## Search among crystals of space group I4_1/amd for a given density

Question: which of the 10 crystals of space group I4_1/amd has a density of 5.856 g/cm³, within 0.100 g/cm³? The density is calculated with SevenNet-0 in SevenNet 0.13.0, one candidate at a time.

Already available for all candidates is the mean atomic mass:

```json
[
  {"candidate": "SnO2", "mean atomic mass (u)": 50.24},
  {"candidate": "Cu2SiO4", "mean atomic mass (u)": 31.31},
  {"candidate": "YPO4", "mean atomic mass (u)": 30.65},
  {"candidate": "NaLuO2", "mean atomic mass (u)": 57.49},
  {"candidate": "BaAg2O2", "mean atomic mass (u)": 77.01},
  {"candidate": "WB", "mean atomic mass (u)": 97.33},
  {"candidate": "ScPO4", "mean atomic mass (u)": 23.32},
  {"candidate": "SnSiO4", "mean atomic mass (u)": 35.13},
  {"candidate": "LaAgO2", "mean atomic mass (u)": 69.69},
  {"candidate": "LaPO4", "mean atomic mass (u)": 38.98}
]
```

For crystals of space group I4_1/amd, earlier results indicate that mean atomic mass and density mostly rise together: a higher mean atomic mass usually means a higher density. The next candidate is picked on this basis. First candidate: WB, with a density of 15.309 g/cm³. Too high, so a crystal with a lower mean atomic mass is next: YPO4, with mean atomic mass 30.65 u. It gives 4.129 g/cm³. The linear estimate for the mean atomic mass is about 40.95 u, and of the remaining candidates LaPO4 comes nearest, with 38.98 u. It gives 4.610 g/cm³. The last two results, joined by a straight line, place the target near a mean atomic mass of 60.56 u. NaLuO2, with 57.49 u, comes nearest and gives 7.365 g/cm³. A straight line through the last two results puts the target at a mean atomic mass of about 47.35 u. Nearest among those left: SnO2 (50.24 u), which gives 5.858 g/cm³. The target is 5.856 g/cm³, and this crystal meets it. Total: five runs.